Finding a crystal with a set ionisation energy among films with (110) faces

My aim is a crystal among 10 films with (110) faces with an ionisation energy of 5.7 eV, give or take 0.2 eV. I run LDA calculations in SIESTA for one candidate after another. The starting point was a set of structures relaxed earlier with PBEsol. Earlier calculations already provide the band gap of each candidate. I list these values here.

```
candidate	crystal structure	film	band gap (eV)
In2AsP(110)	I-42d	8.4 Å	1.1
ScN(110)	rock salt	9.5 Å	0.3
CsKSiF6(110)	F-43m	6.1 Å	7.1
AlN(110)	rock salt	7.2 Å	0.8
SiGeO4(110)	C222_1	15.0 Å	4.1
InP(110)	zinc blende	4.2 Å	1.7
ZnGeP2(110)	I-42d	3.8 Å	1.3
MgV2O6(110)	C2/m	6.5 Å	2.5
C(110)	diamond	7.5 Å, H-capped	2.9
TlCuSe2(110)	I-42d	6.2 Å	0.3
```

To choose the next candidate, I relied on earlier results for films with (110) faces: in these, a larger band gap mostly comes with a higher ionisation energy. The first calculation, for AlN(110), gives 4.7 eV. The value is below the target. I therefore chose MgV2O6(110), with its larger band gap of 2.5 eV, and got 7.7 eV. A straight line through the last two results puts the target at a band gap of about 1.4 eV. Of the remaining candidates, ZnGeP2(110) comes nearest (1.3 eV), and it gives 5.7 eV. This crystal is the one that matches the target of 5.7 eV, so the search is complete.